Using LDA in the unnamed code, we search for the shear strain ε_xy at which MgS (rock salt) has a band gap of 2.62 eV, to within 0.01 eV. Calculations are available only at 0, +0.29, +0.57, +0.86, +1.14, +1.43, +1.71 and +2 %.

The first run, at +1.43 %, gives 2.47 eV.

The value is too low. One run cannot indicate the direction, so we add a second run at +2 %, which gives 2.38 eV.

Drawing a straight line through the last two results gives about +0.48 % for the target. At +0.57 %, the nearest setting available, the result is 2.59 eV.

From the last two runs, a linear estimate puts the target at about +0.37 %. The closest available setting is +0.29 %, which gives 2.62 eV.

This result lies within the tolerance, which ends the search after four runs.

For reference, the table gives all runs in the sequence in which they were performed.

```
strain (%)	band gap (eV)
1.43	2.47
2	2.38
0.57	2.59
0.29	2.62
```